The aim is to find, among 11 crystals of space group I-42m, a crystal whose static permittivity is 6.79 within 0.10. Each candidate is calculated in turn with r2SCAN+D4 in the unnamed code. Earlier calculations supply the band gap for all candidates, which are listed here.

```
candidate,band gap (eV)
Ga4CN2O,2.039
Mg2GaAgS4,2.669
Mg2InAgS4,2.252
Zn2AlAgS4,2.471
Zn2AlCuTe4,1.708
LiMg2InS4,3.318
KMg2InS4,2.967
Be2InCuS4,2.107
Zn2GaAgS4,2.086
Al4CN2O,2.475
Be2GaCuS4,2.486
```

Earlier results for crystals of space group I-42m show that those with a larger band gap mostly have a lower static permittivity, and this guides the choice.

First up is Mg2GaAgS4, with a result of 7.24.

That lies above the target. Choosing a larger band gap leads to KMg2InS4, at 2.967 eV, which gives 7.56.

KMg2InS4 goes the wrong way, which shows that band gap is not all that matters. The search continues from here. Since the value is too high, LiMg2InS4 follows, with its larger band gap of 3.318 eV. The result is 6.78.

It is therefore the crystal that was sought, and no further candidates need checking.